At which share of Hg replaced by Cd does the transverse speed of sound of HgS (zinc blende) reach 1.472 km/s, within 0.020 km/s? Calculations with PET-OMAD-S in UPET 0.3.1 answer this. Calculations are available only at 0, 25, 50, 75 and 100 %.

The first run is made at 75 %. The result is 1.713 km/s. The value is too high. With only one run, the direction is unclear. A run at 50 % gives 1.588 km/s. The last two runs define a straight line. It meets the target at about 27 %. The next run is at 25 %, the nearest setting. The result is 1.459 km/s. The result lies within the tolerance. No further runs were needed.